Runs with PBE in GPAW determine at which strain along [100] under uniaxial stress the mean nearest-neighbour distance of MoSi2C3 (Imm2) comes to 1.909 Å, within 0.001 Å. Calculations are available only at -2.25, -1.5, -0.75 and 0 %.

At 0 %, the first run yields 1.916 Å.

As the value is too high and stretching a crystal usually moves its atoms apart, the next run uses −0.75 %. The result is 1.912 Å.

Fitting a straight line to the last two runs puts the target near −1.31 %. At −1.5 %, the nearest available setting, the result is 1.909 Å.

The result is within tolerance, which ends the search after three runs.